We want the biaxial strain in its plane that brings the band gap of In3Se2S (single layer) to 1.748 eV, to within 0.010 eV. Calculations with r2SCAN in VASP are used to find it. The available settings are 0, +0.5, +1 and +1.5 %. Calculations at any other setting cannot be requested.

A first run at 0 % yields 2.019 eV. The first run used the setting at one end of the available range, and its result was too high. That leaves only the settings on one side, so the workflow moves on to +0.5 %, which gives 1.929 eV. A straight line through the last two runs reaches the target at about +1.51 %. The nearest setting available is +1.5 %, which gives 1.746 eV. Since this is close enough to 1.748 eV, within the tolerance, no further runs are needed. The search took three runs in total.

The following table gives each run from the steps above, in the order in which they were made.

```
strain (%),band gap (eV)
0,2.019
0.5,1.929
1.5,1.746
```